A search was made for the pressure that brought the density of Hf3GeO8 (Cmmm) to 10.396 g/cm³, within 0.020 g/cm³, using calculations with PBEsol in VASP. Runs were possible only at the following settings: 0, 3, 6, 9 and 12 GPa.

Starting at 0 GPa, the calculation gave a value of 9.961 g/cm³. The current value was too low, and because pressure raises the density, the search turned to the side this implied. At 6 GPa the result was 10.188 g/cm³.

From a linear estimate based on the last two runs, the target was expected at about 11.5 GPa. The next run, at 12 GPa, gave 10.399 g/cm³. This value satisfied the tolerance set for the target, and the search finished after three runs in total.